We look among 9 crystals of space group R-3 for a minimum direct gap of 3.612 eV, within 0.100 eV. The minimum direct gap is computed for a single candidate at a time, using AM05 in Quantum ESPRESSO. Before these calculations, the structures had been relaxed with PBEsol. One property is known from the start: the mean atomic mass. The table lists it for every candidate.

| candidate | mean atomic mass (u) |
|---|---|
| CaZnC2O6 | 22.55 |
| Sr2TaAlO6 | 47.92 |
| Sr2TaBiO6 | 66.12 |
| CaTi4P6O24 | 22.90 |
| CaCdC2O6 | 27.25 |
| Li3AlH6 | 5.38 |
| Sr2LaTaO6 | 59.11 |
| Li8HfO6 | 22.00 |
| CaMgC2O6 | 18.44 |

Earlier results give a useful hint, at least for crystals of space group R-3. The mean atomic masses and minimum direct gaps mostly move in opposite directions. So a candidate with a higher mean atomic mass likely has a smaller minimum direct gap. First up is CaZnC2O6, with a minimum direct gap of 4.965 eV. To bring the value down, we need a higher mean atomic mass. Sr2TaAlO6 has 47.92 u and gives 3.656 eV. This is the crystal the search was looking for.